Density of crystals of space group P4/mmm and selection of a candidate

Among 13 crystals of space group P4/mmm, a crystal with a density of 7.08 g/cm³ ± 0.30 g/cm³ is sought. Candidates are calculated one after another using the unnamed plane-wave code at the PBE level. The mean atomic mass is known for all candidates, as shown in the table.

| candidate | mean atomic mass (u) |
|---|---|
| LuGa5Co | 83.2 |
| Ca4Mn2Ga2O11 | 30.8 |
| NaSr2Ta3O10 | 56.3 |
| YTiAl2O6 | 28.7 |
| CaHfAl2O6 | 36.9 |
| PdPtSi2 | 89.4 |
| Ni2AuSn | 108.3 |
| FeCoNiPt | 92.1 |
| Sc3GaN4 | 32.6 |
| La2AlBiO6 | 61.0 |
| FePd3 | 93.8 |
| SrCaGe2O6 | 36.9 |
| BaHfTi2O6 | 50.8 |

For crystals of space group P4/mmm, earlier results indicate that the density is mostly higher where the mean atomic mass is higher. The candidates are chosen on this basis.

NaSr2Ta3O10 was calculated first and yielded 6.29 g/cm³. To bring the value up, the next pick had a higher mean atomic mass. It was La2AlBiO6, whose mean atomic mass was 61.0 u, and the result was 7.01 g/cm³. This is within the tolerance of the target, so this crystal is the one sought, and the search was ended after two runs.